The pressure at which ZnF2 (rutile) reaches a target density

The task is to set the pressure so that the density of ZnF2 (rutile) is 5.25 g/cm³, give or take 0.03 g/cm³. We use PBEsol calculations in GPAW. The runs are limited to 0, 4, 8 and 16 GPa.

The first run is at 0 GPa. It gives 4.93 g/cm³.

The value so far is too low. We know that pressure raises the density. So the next run used 4 GPa. It gave 5.10 g/cm³.

From the last two runs, a straight line puts the target near 7.5 GPa. We use 8 GPa, which is nearest. This gives 5.24 g/cm³.

That is close enough to the target of 5.25 g/cm³. The search stops here.